Tuning the band gap of Ga2AsP (R3m) by strain along [11-20] under uniaxial stress

To establish the strain along [11-20] under uniaxial stress that gives Ga2AsP (R3m) a band gap of 0.632 eV, within 0.007 eV, a series of PBE calculations is run in the unnamed code. Calculations are available only at 0, +0.5, +1 and +1.5 %.

The search begins at 0 %, where the result is 0.729 eV. A value that is too high at the very edge of the range leaves only one direction open. Accordingly, +1 % is tried next, with a result of 0.656 eV. A straight line through the two most recent results suggests the target near +1.33 %. The closest available setting is at +1.5 %, and there the value is 0.619 eV. No available setting meets the target. The results for the adjacent settings +1 % and +1.5 % bracket 0.632 eV, yet both fall outside the tolerance. The nearest result is that of +1.5 %, namely 0.619 eV, and a straight line between the two results reaches the target at roughly +1.32 %.